This search covers 12 crystals of two elements. The target band gap is 2.1 eV, within 0.2 eV. Candidates are calculated one after the other with PW91 in Elk 10.4.9. Before these calculations, the structures had been relaxed with r2SCAN. The table gives the known mean atomic mass of each candidate.

```
candidate             mean atomic mass (u)
AgCl (rock salt)                      71.7
BAs (zinc blende)                     42.9
Y2Si (R-3m)                           68.6
YF3 (Fm-3m)                           36.5
Al2Pb (antifluorite)                  87.1
BiF3 (Fm-3m)                          66.5
AgCl (zinc blende)                    71.7
Ag2Pb (antifluorite)                 141.0
SnPb (P4/mmm)                        163.0
LiI (rock salt)                       66.9
AgCl (CsCl type)                      71.7
GdAg (CsCl type)                     132.6
```

Guide for the search: in earlier results for crystals of two elements, the band gap is mostly smaller where the mean atomic mass is higher.

GdAg is calculated first. The band gap is 0.0 eV.

The result is too low. Next is a crystal with a lower mean atomic mass: Al2Pb, with 87.1 u. It gives 0.0 eV.

The last result is too low, so the search moves to a lower mean atomic mass. BAs (42.9 u) gives 1.2 eV.

Too low. So the next candidate has a lower mean atomic mass. This is YF3, at 36.5 u. Result: 5.9 eV.

Status after four runs: no crystal found. The wanted mean atomic mass lies between 36.5 u and 42.9 u, according to the data and the search rule. No candidate left to try has a mean atomic mass in this window. The closest result came from BAs (1.2 eV).